Problem: 10 crystals of space group P-6m2 that contain ruthenium are candidates for a Fermi velocity of 5.0 ×10⁵ m/s, within 0.1 ×10⁵ m/s. We calculate them one by one with PBE in FLEUR MaX-R8.1. The geometries come from an earlier relaxation with another method, PBEsol.

For each candidate, the mean atomic mass is given:

```
candidate,mean atomic mass (u)
PtRu3,125
IrRu3,124
VRuN2,45
NbRuN2,55
CoNi2Ru,69
RhRu3,102
CoRu3,91
NbRuCN,55
HfRuN2,77
CuRu3,92
```

Earlier results for crystals of space group P-6m2 that contain ruthenium show mean atomic mass and Fermi velocity mostly rising together: a higher mean atomic mass, a higher Fermi velocity. The next candidate is chosen accordingly.

Calculating RhRu3 first yields a Fermi velocity of 5.4 ×10⁵ m/s.

The result is above the target, so we move to a lower mean atomic mass and take CuRu3, at 92 u. Result: 5.1 ×10⁵ m/s.

Its value matches 5.0 ×10⁵ m/s within the tolerance, so this is the crystal looked for.